### Search for a net spin moment per atom target among crystals of space group R-3m that contain platinum

Problem: which of 8 crystals of space group R-3m that contain platinum has a net spin moment per atom of 1.1 μB within 0.1 μB? The net spin moment per atom is calculated one candidate at a time with PBEsol in SIESTA 5.4.2. Values of density of states near the Fermi level for the candidates, from earlier calculations:

\begin{tabular}{lr}
\hline
candidate & DOS within 0.2 eV of the Fermi level (states/eV per atom) \\
\hline
FeCo2Pt4 & 1.0 \\
FePt3 & 1.0 \\
MnGa2Pt4Re & 0.8 \\
CoPt & 1.0 \\
NiPt & 1.5 \\
CoCu4Pt & 1.1 \\
Ni3Pt & 1.6 \\
FePt & 0.8 \\
\hline
\end{tabular}

For crystals of space group R-3m that contain platinum, earlier results indicate that the net spin moment per atom is mostly smaller where the density of states near the Fermi level is higher. The search uses this as a guide.

The first candidate is Ni3Pt, with a net spin moment per atom of 0.6 μB. The value is below the target, which calls for a lower density of states near the Fermi level. FeCo2Pt4, at 1.0 states/eV per atom, gives 1.1 μB. This is the crystal sought. The search is complete after two runs.